The task is to find the biaxial strain in the (010) plane at which In2TeSe (Fmmm) has a minimum direct gap of 0.37 eV, within 0.01 eV, using HSE06 calculations in VASP. The calculations can only be run at a fixed set of settings: -2.25, -1.5, -0.75 and 0 %.

The first run, at -0.75 %, gives 0.30 eV. That is too low, and one run does not show which way to go, so a second run is made at -2.25 %. It gives 0.16 eV. Going by a straight line through the last two runs, the target should be near 0.00 %. The nearest setting, 0 %, produces 0.37 eV. That meets the target within the tolerance, so no further runs are needed.